RuS2 (Pa-3): setting the lattice parameter a by way of the pressure

The question here is at which pressure the lattice parameter a of RuS2 (Pa-3) reaches 5.5752 Å, within 0.0040 Å, and we answer it with PBEsol calculations in SIESTA. Now, runs can be done at 0, 3, 6 and 9 GPa, but not at any other setting.

First we try 0 GPa. That gives 5.6034 Å. The value so far is too high, and since pressure usually shortens the lattice parameters, the next setting to try is 6 GPa, which gives 5.5482 Å. The linear estimate from the last two runs is about 3.1 GPa. We take 3 GPa, as close as we can get, which gives 5.5747 Å. That meets the target. At 3 GPa we have 5.5747 Å, and it took three runs to get there.